We are looking for a crystal among 13 crystals of space group P6_3/mmc with a net spin moment per atom of 1.921 μB, give or take 0.080 μB. Each candidate is calculated in turn with PBE+U in VASP. We start from the volume per atom of the candidates, which earlier calculations have already provided.

| candidate | volume per atom (Å³) |
|---|---|
| Cs2RbV2F9 | 19.27 |
| Sr3LaV2O9 | 14.78 |
| LuZn4FeO7 | 12.53 |
| Ba3Ni2MoO9 | 13.47 |
| EuVSi3 | 17.83 |
| EuIn2Cd2Cu4 | 20.89 |
| Ba3Eu3Bi2C2 | 32.47 |
| EuCrAl3 | 19.57 |
| Cs3Mn2FeF9 | 17.47 |
| Ba2SrMn3O9 | 12.53 |
| Na3GdIn6Au2 | 26.18 |
| Gd2NiAs2 | 21.52 |
| K3ZnNi2F9 | 14.21 |

The choice is guided by a trend seen in earlier results for crystals of space group P6_3/mmc: the ones with a larger volume per atom mostly have a larger net spin moment per atom. Starting with Sr3LaV2O9, we get 0.067 μB. The result is below the target, so we move to a larger volume per atom and try Na3GdIn6Au2, at 26.18 Å³. It gives 0.643 μB. That is too low. The next candidate, Ba3Eu3Bi2C2, has a larger volume per atom (32.47 Å³) and gives 1.920 μB. This is close enough to the target of 1.921 μB, so the search ends with this crystal after three runs.